Using revTPSS in VASP 6.6.1, we searched for the strain along [001] under uniaxial stress at which the volume per atom of Zn3Ni3Au2 (P-4m2) equalled 12.847 Å³ within 0.004 Å³. The available settings were -1.5, -0.75, 0, +0.75 and +1.5 %, and no calculations were made between or beyond them.

The first run, at 0 %, gave 12.804 Å³. At this stage the value was too low. It is known that stretching a crystal usually gives it more volume. The search therefore continued with +0.75 %, and the result was 12.824 Å³. According to a straight line through the two latest points, the target lay near +1.61 %. A run at +1.5 %, as close to this as possible, gave 12.848 Å³. With the result inside the tolerance around the target of 12.847 Å³, the search finished after three runs.